Finding the biaxial strain in the (100) plane that gives WMo (Cmme) a wanted volume per atom

At which biaxial strain in the (100) plane does WMo (Cmme) have a volume per atom of 15.83 Å³, within 0.03 Å³? To find out, we run r2SCAN calculations in VASP 6.6.1 at several settings. Calculations are available only at 0, +1, +2 and +3 %, so the answer has to be chosen from among these settings.

We begin at +2 % and obtain 16.25 Å³. We know that stretching a crystal usually gives it more volume. With the value so far too high, this tells us to continue with +1 %, and that run yields 16.03 Å³.

Drawing a straight line through the last two results, we expect the target near +0.1 %. We therefore run at 0 %, the closest available setting, and obtain 15.84 Å³. That is close enough to the target, and the search is complete after three runs.